We look for the biaxial strain in the (0001) plane that brings the density of VAl3O6 (R3) to 4.230 g/cm³, within 0.009 g/cm³, using PBE calculations in Quantum ESPRESSO 7.5. Only the settings -3, -2, -1 and 0 % are available for calculation.

At 0 %, the calculation returns 4.111 g/cm³. The current value is too low. It is known that stretching a crystal usually lowers its density, so the search shifts to -2 % and finds 4.224 g/cm³. This one is within the tolerance, and the search finishes.